Target: a minimum direct gap of 0.70 eV for Al4SbAsP2 (Pmm2), to within 0.01 eV, by varying the strain along [100] under uniaxial stress. Calculations were done with WC in PySCF 2.15.1. Relaxation of the structures had been done with PBE ahead of these runs. Calculations can only be run at the following settings: 0, +0.5, +1 and +1.5 %.

We started at +0.5 %, which gives 0.65 eV. This falls short of the target. To find the direction, a second run at 0 % was needed, and it gives 0.61 eV. From the last two runs, a linear estimate gives roughly +1.12 %. The run at +1 %, the closest available, yields 0.67 eV. Linearly, the target should lie near +1.50 %. The closest setting available is +1.5 %, and it gives 0.70 eV. Close enough to 0.70 eV, so the search is complete.